We seek, among 9 crystals that contain fluorine, a crystal with a band gap of 7.25 eV to within 0.20 eV. Each candidate is calculated in turn with r2SCAN+rVV10, using VASP.

For guidance we have the mean atomic mass of each candidate, which is known in advance and given in the following table.

| candidate | structure | mean atomic mass (u) |
|---|---|---|
| YCuF4 | I-4 | 38.07 |
| MgGaF5 | P4/mmm | 27.00 |
| LaYF6 | R-3 | 42.73 |
| KF | P6_3/mmc | 29.05 |
| KF | CsCl type | 29.05 |
| PbF2 | fluorite | 81.73 |
| CaMgF4 | R-3m | 23.40 |
| Cs2TlF3 | P-6m2 | 87.87 |
| Tl2GeF4 | P-42m | 79.63 |

Earlier results for crystals that contain fluorine show that those with a higher mean atomic mass mostly have a smaller band gap. This guides the choice among the candidates.

Taking Cs2TlF3 as the first candidate, we obtain a band gap of 1.25 eV.

To raise the result, a crystal with a lower mean atomic mass is chosen, namely CaMgF4 at 23.40 u, and it yields 7.26 eV.

This time the target is met: CaMgF4 gives 7.26 eV, found after two runs.